### The biaxial strain in the (100) plane at which TiGeO4 (Cmmm) reaches the wanted band gap

For TiGeO4 (Cmmm), we want a band gap of 2.91 eV (within 0.02 eV) and ask which biaxial strain in the (100) plane gives it. Calculations with G0W0@PBEsol in VASP were used to find out. The geometries were relaxed first, using PBE, and then kept fixed for these calculations. The calculations could be done at -2, -1, 0, +1 and +2 % only.

At 0 %, the result is 2.81 eV. Since this is too low and we do not yet know which way the value changes, we also ran −1 %, which gives 2.90 eV. This meets the target: at −1 %, the value is 2.90 eV, which is close enough to 2.91 eV. We needed two runs in total.